This search looks for the pressure at which LaYCuS4 (I4mm) has a volume per atom of 19.222 Å³, within 0.200 Å³. Each run uses PET-MAD-S 1.6 in UPET. Runs are available only at 0, 5, 10, 15 and 20 GPa.

At 10 GPa, the first run gives 18.522 Å³. The last result was too low. The next setting was chosen on the side indicated by a known effect. That effect is that pressure lowers the volume per atom. With 5 GPa, the value is 19.308 Å³.

This is within the tolerance of the target, so the search stops. An exact value of 19.222 Å³ would lie at about 5.55 GPa, by interpolation between the runs.